## The minimum direct gap of crystals that contain indium: looking for a target value

Out of 10 crystals that contain indium, I looked for one with a minimum direct gap of 2.840 eV, within 0.100 eV. Each candidate was calculated in turn using r2SCAN in VASP. The geometries come from an earlier relaxation with PBEsol. Below is a table of the candidates with their mean atomic mass, which is already known.

```
candidate            mean atomic mass (u)
AlInSbAs (Pmm2)                      84.6
Al2GaInP4 (R3m)                      45.3
Ga2In3As2P3 (Imm2)                   72.7
Ga2InN3 (I4/mmm)                     49.4
Al5InP6 (Cm)                         36.3
Sr2TaInO6 (Fm-3m)                    56.7
Al5In3Sb4As2P2 (Cm)                  73.6
AlInCu2O4 (C2/m)                     41.6
Sc2GaInO6 (R3)                       37.0
Al5InN6 (C2/m)                       27.8
```

Previous results indicate that, for crystals that contain indium, those with a higher mean atomic mass tend to have a smaller minimum direct gap. I used this to select the candidates. The search started with Ga2In3As2P3, giving a minimum direct gap of 0.802 eV. The value is below the target, so the next candidate has a lower mean atomic mass. This is Ga2InN3 (49.4 u), which gives 1.981 eV. The last two results give a linear estimate of about 32.4 u for the mean atomic mass. Among those left, Al5InP6 comes nearest at 36.3 u, and its result is 2.105 eV. Since the result is too low, I moved to Al5InN6, whose mean atomic mass is lower at 27.8 u, and this gives 4.126 eV. The search therefore ended without a match. On the basis of the results so far and the rule guiding the search, the crystal being sought should have a mean atomic mass between 27.8 u and 36.3 u, yet none of the untried candidates falls within that range. The closest result was that of Al5InP6, at 2.105 eV.